The task is to find the pressure that brings the mean nearest-neighbour distance of Cu2O (Pn-3m) to 1.8083 Å, within 0.0060 Å. Each run is a TPSS calculation in VASP. Only the settings 0, 4, 8 and 16 GPa are open to us.

At 0 GPa, the first run yields 1.8562 Å. So far the value is too high. We know that pressure usually brings the atoms closer together. The search therefore moves to 8 GPa. The result is 1.8206 Å.

The value moved toward the target but did not reach it. We continue to 16 GPa, which gives 1.7929 Å. 8 GPa and 16 GPa are neighbouring settings. The target of 1.8083 Å lies between their results. Neither result is within the tolerance. The closest run is 8 GPa, at 1.8206 Å. A straight line between the two results reaches the target at about 11.6 GPa.